Which of 14 crystals that contain tungsten has a maximum zone-centre phonon frequency without LO shift of 629.8 cm⁻¹, within 20.0 cm⁻¹? To answer this, candidates are calculated one after another with SevenNet-l3i5 in SevenNet 0.13.0.

The mean atomic mass is already known for each candidate and is listed in the table below.

```
candidate         mean atomic mass (u)
Ti3WO8 (Immm)                       38
Nb2WCN2 (Amm2)                      68
TiW6 (C2/m)                        164
W3SeO12 (Pmm2)                      51
W3Si5Ge (Fmm2)                      85
Zr3WMo2N6 (P3m1)                    61
IrWO4 (Cmmm)                        73
W3Si5Ge (Cm)                        85
CoNi2W (F-43m)                      90
VWC (P3m1)                          82
MnFeW4B4 (P4/m)                     89
RuWMoB2 (Cmmm)                      80
HfWMo2N4 (P2/m)                     76
FeNiW6 (Pm-3)                      152
```

The next candidate was chosen using a trend from earlier results for crystals that contain tungsten: a higher mean atomic mass mostly goes with a lower maximum zone-centre phonon frequency without LO shift.

Starting with VWC, the calculated maximum zone-centre phonon frequency without LO shift is 574.5 cm⁻¹. Because this is too low, we move to a lower mean atomic mass and calculate HfWMo2N4, whose mean atomic mass is 76 u. This gives 604.4 cm⁻¹. The result is below the target, so we choose a crystal with a lower mean atomic mass, namely Nb2WCN2 (68 u). It gives 593.4 cm⁻¹. The result for Nb2WCN2 moved away from the target, against the rule of thumb, so the mean atomic mass is not all that counts. The search continues. Since the value is too low, the next candidate is Zr3WMo2N6, with a lower mean atomic mass of 61 u. Its result is 624.6 cm⁻¹. This is within the tolerance, and the search ended after four runs with this crystal.